### Search over biaxial strain in the (0001) plane for a wanted band gap of Si3GeC4 (P3m1)

Using GPAW 26.7.0 with MS2, the search determines the biaxial strain in the (0001) plane at which the band gap of Si3GeC4 (P3m1) equals 2.266 eV, within a tolerance of 0.005 eV. Structural relaxation was carried out earlier with PBEsol, and the relaxed structures served as input for these calculations. No runs can be made between the listed settings, which are -0.75, 0, +0.75 and +1.5 %.

At 0 %, the starting point, the result is 2.236 eV. The value lies below the target. Since one run alone does not reveal the direction, a second run is made at −0.75 %, which gives 2.189 eV.

Following a straight line through the previous two runs, the target should lie near +0.48 %. The nearest setting that can be used is +0.75 %, and it yields 2.268 eV. This result lies within the tolerance around the target of 2.266 eV, so the search stops here after three runs.